Using PBE in VASP 6.6.1, we calculate the density of one candidate after another from 14 crystals of space group P-3m1 until one comes within 0.200 g/cm³ of 5.162 g/cm³. The candidates, with their known mean atomic mass, are listed in the following table.

```
candidate,mean atomic mass (u)
KTaP2,70.50
MgNi5Te6,90.28
Sc7W,62.32
CCl2F2,24.18
Ti2RuC3,38.81
Cu,63.55
Ti4RuC,50.76
Na2Al2O,23.19
LuAg3P4,77.81
Al2NF3,20.83
Ca2RuO3,38.20
Zn7O,59.21
Pb3TeSe2,151.19
Mg2HfC2,50.22
```

The choice is guided by earlier results for crystals of space group P-3m1, in which those with a higher mean atomic mass mostly have a higher density as well.

The first candidate is MgNi5Te6, whose density comes out as 7.556 g/cm³. The result is above the target. We therefore move to a lower mean atomic mass and take Mg2HfC2 (50.22 u), which gives 5.728 g/cm³. Assuming a straight line through the last two results gives an estimated mean atomic mass of 37.82 u. Of the candidates still open, Ca2RuO3, with 38.20 u, is closest. It gives 5.141 g/cm³. This crystal meets the requirement, and the search is complete.